For BN (zinc blende), which biaxial strain in the (001) plane brings the volume per atom to 5.984 Å³, within 0.020 Å³? We calculate it with PET-OMat-S+D3(BJ), using UPET. The settings we can actually compute are -1.5, 0, +1.5 and +3 %, and no others.

Starting from 0 %, we obtain 5.853 Å³. We are too low at the moment. We know that stretching a crystal usually gives it more volume. That points to +3 %, which gives 6.126 Å³. A linear estimate through the last two runs points to about +1.4 %. We run the nearest setting, +1.5 %, and obtain 5.986 Å³. That is inside the tolerance. No further runs are needed.